This search looks among 13 crystals of three elements for one with a formation energy of -2.5653 eV/atom, within 0.0900 eV/atom. Candidates are calculated one by one with PBEsol in Quantum ESPRESSO. For each candidate, earlier calculations provide the mean nearest-neighbour distance. These values are given in the table.

| candidate | mean nearest-neighbour distance (Å) |
|---|---|
| TaVO5 (Pm) | 1.8169 |
| Hf2TiN2 (P2/m) | 2.1613 |
| Li2P2C (I4/mmm) | 2.0170 |
| CsS3Br (R3m) | 2.5718 |
| Ba3Bi2O6 (I4/mmm) | 2.3137 |
| ZnHgSe2 (P3m1) | 2.4996 |
| Sc2GeTe4 (I-4m2) | 2.8816 |
| Ti2GeO6 (C222) | 1.7678 |
| MnHgS2 (P3m1) | 2.4153 |
| Al2InP3 (P3m1) | 2.3881 |
| CuCrO2 (C2/m) | 1.8716 |
| V2AlC (R3m) | 2.1756 |
| La2In8Co (P4/mmm) | 3.0140 |

We choose candidates using a trend in earlier results for crystals of three elements. In these, the formation energy is mostly higher when the mean nearest-neighbour distance is larger.

First, Al2InP3 is calculated. The result is -0.4334 eV/atom. This is too high, so the next candidate has a smaller mean nearest-neighbour distance: Ti2GeO6, with 1.7678 Å. It gives -2.5664 eV/atom. This matches the target of -2.5653 eV/atom. The search stops with this crystal.